We searched for the share of Te replaced by S that brings the density of Bi2Sb2Te3Se3 (Cm) to 7.147 g/cm³ within 0.040 g/cm³, using PBE+D3(BJ) in VASP. The possible settings are 0, 33.3, 66.7 and 100 %, and no others.

First result: 6.625 g/cm³, at 66.7 %. Since the value is too low and one run leaves the direction open, we test 0 % and get 7.127 g/cm³. The target, 7.147 g/cm³, is met within tolerance, and the search ends.